Which of 13 crystals of two elements has a mean nearest-neighbour distance of 2.56 Å, within 0.06 Å? To answer this, we calculate the mean nearest-neighbour distance of one candidate after another with AM05 in Quantum ESPRESSO 7.5.

The known values of the mean atomic mass for the candidates are given in the following table.

<table>
<tr><th>candidate</th><th>mean atomic mass (u)</th></tr>
<tr><td>YZn (CsCl type)</td><td>77</td></tr>
<tr><td>MgO (zinc blende)</td><td>20</td></tr>
<tr><td>BiSe (rock salt)</td><td>144</td></tr>
<tr><td>KN3 (R-3m)</td><td>20</td></tr>
<tr><td>NiTc (P4/mmm)</td><td>78</td></tr>
<tr><td>Al3Pd2 (P-3m1)</td><td>59</td></tr>
<tr><td>LaN (P6_3/mmc)</td><td>76</td></tr>
<tr><td>SiO2 (P3_121)</td><td>20</td></tr>
<tr><td>ScAs (rock salt)</td><td>60</td></tr>
<tr><td>CaB6 (Pm-3m)</td><td>15</td></tr>
<tr><td>FeW3 (Fm-3m)</td><td>152</td></tr>
<tr><td>WO3 (P4/nmm)</td><td>58</td></tr>
<tr><td>CdPt3 (Cu3Au type)</td><td>174</td></tr>
</table>

Among crystals of two elements, a higher mean atomic mass has mostly gone together with a larger mean nearest-neighbour distance in earlier results. We use this tendency to choose among the candidates.

The first candidate is ScAs. Its mean nearest-neighbour distance comes out as 2.71 Å. This is too high, so a crystal with a lower mean atomic mass is taken next: WO3, with a mean atomic mass of 58 u. It gives 1.83 Å. Too low a value calls for a higher mean atomic mass. The next candidate is Al3Pd2, at 59 u, and it yields 2.53 Å. The result matches the target of 2.56 Å within the tolerance, so this is the crystal we were looking for.